Minimum direct gap of CdSe (zinc blende) as a function of pressure

This search determines the pressure that gives CdSe (zinc blende) a minimum direct gap of 0.581 eV within 0.007 eV. Each run is a PBE+SOC calculation in Elk. All structures had previously been relaxed with PBEsol. Only the following settings can be computed: 0, 1.5, 3 and 4.5 GPa.

A first run at 4.5 GPa yields 0.623 eV. The first run used the setting at one end of the range. Its value was too high. Only settings on one side are left, so 1.5 GPa is next. It gives 0.530 eV. A straight line through the last two runs reaches the target at about 3.1 GPa. The nearest available setting is 3 GPa, which gives 0.579 eV. This is within the tolerance, and the search ends here.